An elastic constant C12 of 55.7 GPa, within 3.0 GPa, is to be found among 12 crystals that contain lanthanum. Calculations with SevenNet-l3i5+D3(BJ) in SevenNet 0.13.0 are carried out for one candidate at a time.

Values of the formation energy are available from earlier calculations for all candidates and are summarised in the following table.

```
candidate     structure  formation energy (eV/atom)
LaAgTeO            P3m1                     −1.5286
La2YScO6             R3                     −3.5616
LaScAl2O6         P-3m1                     −3.1855
Na2La2Si3O10     I4/mmm                     −2.8155
LaAgSeO            P3m1                     −1.6753
LaYScAlO6            R3                     −3.3631
La2ScAlO6           R-3                     −3.5081
LaSc2AlO6            R3                     −3.4274
LaBiTe2O         P4/nmm                     −1.5894
LaScTa2O8           I-4                     −3.1837
La3ScO6              R3                     −3.4878
La2ScAlO6        P4/mmm                     −3.4138
```

For crystals that contain lanthanum, a higher formation energy has mostly been found to go with a lower elastic constant C12 in earlier results, and the choice of the next candidate is guided accordingly.

The search begins with LaScAl2O6, and its elastic constant C12 is found to be 114.8 GPa. A crystal with a higher formation energy is needed because the last value is too high. The choice falls on LaBiTe2O (formation energy −1.5894 eV/atom), which gives 56.6 GPa. The target of 55.7 GPa is met within the tolerance, and the search among the crystals ends here.